Which of 14 crystals of space group Pmn2_1 has a maximum zone-centre phonon frequency without LO shift of 824.54 cm⁻¹, within 20.00 cm⁻¹? The maximum zone-centre phonon frequency without LO shift is calculated for one candidate at a time with PBEsol in the unnamed plane-wave code. Known values of the mean atomic mass for the candidates are as follows.

```
candidate  mean atomic mass (u)
GaAlN2                    31.18
TaCrO4                    49.49
Li3TaO4                   33.22
Zr2SiGe                   70.79
InAlN2                    42.45
LiBiPCl                   70.59
NbVO4                     34.64
In2SbCl                   96.71
CdCu2SiS4                 49.48
GaAlP2                    39.66
Li3VO4                    16.97
GaAlAs2                   61.64
GaAlSb2                   85.06
InAlSb2                   96.33
```

In earlier results for crystals of space group Pmn2_1, those with a higher mean atomic mass mostly had a lower maximum zone-centre phonon frequency without LO shift. This trend is used to decide which candidate to try next.

Candidate 1 is InAlN2, giving 718.37 cm⁻¹. Because the last result falls short of the target, GaAlN2 is taken next for its lower mean atomic mass of 31.18 u. Its result is 712.09 cm⁻¹. The rule of thumb fails for GaAlN2, whose result moved away from the target. The mean atomic mass is not all that counts, and further candidates are tried. Because the last result falls short of the target, Li3VO4 is taken next for its lower mean atomic mass of 16.97 u. Its result is 839.33 cm⁻¹. The deviation is within the tolerance. The crystal sought has therefore been found after three runs.